**Finding the strain along [0001] under uniaxial stress that gives SiGe3 (P-6m2) a chosen uniaxial stress**

The question was at which strain along [0001] under uniaxial stress the uniaxial stress of SiGe3 (P-6m2) reached -4.05 GPa, within 0.40 GPa. We answered it with PET-OMAD-S calculations in UPET. The available settings were -3, -1.5, +1.5 and +3 %. No others could be used.

The first run was at +3 %. It gave 3.83 GPa. More stretching needs more tensile stress. The value so far was too high, so this fixed the side to search. We ran +1.5 % and obtained 1.95 GPa. The linear estimate from the last two runs was about -3.3 %. The nearest setting we could use was -3 %. There the value was -4.21 GPa. That met the tolerance. The search was over after three runs.